### Screening crystals of space group Amm2 for a crystal with a given minimum direct gap

We want to find, among 11 crystals of space group Amm2, one whose minimum direct gap is 3.34 eV to within 0.10 eV. Each candidate is calculated in turn with r2SCAN in VASP 6.6.1. Before these calculations, all structures were relaxed with LDA.

The candidates and their known mean atomic mass are these:

```
candidate    mean atomic mass (u)
HfWO5                          63
La2I3Br3                      112
La2I3F3                        89
Sr2HfTiO6                      50
BaZr2PbO6                      62
Ba2ZrTiO6                      51
Ga3InAs2P2                     67
Cs2Nb2I3Br3                   107
La2I3Cl3                       96
Ba2TiSnO6                      54
BaSrZr2O6                      50
```

Earlier results help here. Among crystals of space group Amm2, those whose mean atomic mass is higher mostly have a minimum direct gap that is smaller, and this guides the choice.

The first candidate is La2I3F3, and its minimum direct gap comes out as 2.47 eV. The result is too low. Following the rule of thumb, we pick Ga3InAs2P2, which has a lower mean atomic mass of 67 u, and obtain 1.11 eV. Against expectation, Ga3InAs2P2 moved away from the target, a reminder that the mean atomic mass is only a rough guide. Since the result is too low, we move to BaSrZr2O6, whose mean atomic mass of 50 u is lower. Its result is 4.14 eV. From a linear estimate based on the last two candidates, a mean atomic mass of about 54 u should meet the target. The nearest remaining crystal is Ba2TiSnO6, with 54 u, and its result is 3.37 eV. It matches the target of 3.34 eV, and the search stops with this crystal.